Which of 10 crystals that contain titanium has a band gap of 2.784 eV, to within 0.030 eV, is determined by calculating one candidate after another with PBE+U in Quantum ESPRESSO. Values of mean nearest-neighbour distance from earlier calculations are given below for all candidates.

```
candidate                  mean nearest-neighbour distance (Å)
BaTiO3 (P4mm)                                             2.12
HfTiO4 (P2/c)                                             1.97
HfTiPb2O6 (P4mm)                                          2.06
CaTi2PbO6 (I4mm)                                          1.98
MgTiO3 (cubic perovskite)                                 2.08
Sr2ZrTiO6 (I4/m)                                          2.13
TiC2O6 (C222)                                             1.43
ZrTiPb2O6 (I4/m)                                          2.14
BaTiPbO4 (I4mm)                                           2.18
NaTi2BiO6 (R3)                                            2.00
```

Earlier results for crystals that contain titanium show that those with a larger mean nearest-neighbour distance mostly have a smaller band gap. This was used to guide the choice of candidates.

A first calculation is performed for HfTiPb2O6 and yields a band gap of 2.518 eV.

Since the value is too low, the search moves to a smaller mean nearest-neighbour distance. For HfTiO4, with 1.97 Å, 3.121 eV is obtained.

Assuming a linear relation between the last two points, the target corresponds to a mean nearest-neighbour distance of roughly 2.02 Å. Among the candidates left, NaTi2BiO6 is closest at 2.00 Å, and it yields 2.804 eV.

As this value lies within the tolerance of the target, the search among the crystals was concluded with this candidate.